Among 11 crystals that contain silver, one is to be found whose maximum zone-centre phonon frequency without LO shift equals 339.10 cm⁻¹ within a tolerance of 20.00 cm⁻¹. The candidates are calculated one after another, with PET-OMAD-S in UPET. The table below lists the mean nearest-neighbour distance of the candidates, taken from earlier calculations.

| candidate | structure | mean nearest-neighbour distance (Å) |
|---|---|---|
| In2CoAg3O6 | C2/m | 1.998 |
| AlAgSe2 | I-42d | 2.455 |
| CsAg4Se3 | P4/mmm | 2.772 |
| MgScAg2 | Heusler | 2.881 |
| LiAgPtSn | F-43m | 2.769 |
| Li2InAg | Heusler | 2.769 |
| AgInTe2 | I-42d | 2.768 |
| Al2CuAg | P-3m1 | 2.492 |
| Ag5AuSn2 | Pmm2 | 2.902 |
| Ag2SeBr6 | Fm-3m | 2.741 |
| NaAgB2Se4 | I422 | 2.251 |

Earlier results for crystals that contain silver show that those with a larger mean nearest-neighbour distance mostly have a lower maximum zone-centre phonon frequency without LO shift. This is used to guide the choice of the next candidate. The first candidate is AgInTe2, and its maximum zone-centre phonon frequency without LO shift is found to be 165.69 cm⁻¹. The value lies below the target. A candidate with a smaller mean nearest-neighbour distance is therefore needed, and Al2CuAg, with 2.492 Å, is calculated, giving 274.12 cm⁻¹. A straight line through the last two results puts the target at a mean nearest-neighbour distance of about 2.327 Å. Of the remaining candidates, NaAgB2Se4 comes nearest (2.251 Å), and it gives 676.10 cm⁻¹. Drawing a straight line through the two most recent results places the target near a mean nearest-neighbour distance of 2.453 Å. The candidate closest to this is AlAgSe2 (2.455 Å), which yields 348.62 cm⁻¹. This crystal meets the target within the tolerance, and no further candidates are examined after four runs.